### A target mean nearest-neighbour distance among crystals that contain nickel

Here are 15 crystals that contain nickel. We want one whose mean nearest-neighbour distance comes to 2.6907 Å, within 0.0200 Å. Candidates are calculated one after another with MACE-MPA-0 in MACE. The following table lists the known mean atomic mass of each candidate:

```
candidate           mean atomic mass (u)
Hf2Ni (I4/mcm)                       139
Co3Ni3CuPt (P-4m2)                    76
CdNiO2 (Fd-3m)                        51
CoNi2Ge6 (I4/mmm)                     68
VCo2NiSi2 (Pmn2_1)                    47
CoNiRu2 (P-6m2)                       80
Ni2PdPt (P4/mmm)                     105
Co3Ni5B4 (Amm2)                       43
Co2NiPt (Cmmm)                        93
HfCo5NiGe6 (Cmm2)                     74
Al2CoNi (Cmcm)                        43
Ni2Cu (I4/mmm)                        60
Co3NiSiGe (Pm)                        56
LuNi2Si2 (I4/mmm)                     70
Ni5PdSn2 (Pmm2)                       80
```

Among crystals that contain nickel, a higher mean atomic mass usually goes with a larger mean nearest-neighbour distance. The search uses this as a guide.

The search opens with Ni5PdSn2. Its mean nearest-neighbour distance is 2.5851 Å.

The result falls short. We turn to a crystal with a higher mean atomic mass: Ni2PdPt, at 105 u. Its result is 2.6301 Å.

The last two results define a straight line. It reaches the target at a mean atomic mass of roughly 139 u. Hf2Ni, at 139 u, is the nearest candidate left, and it gives 2.6917 Å.

This crystal matches 2.6907 Å closely enough. The search is over.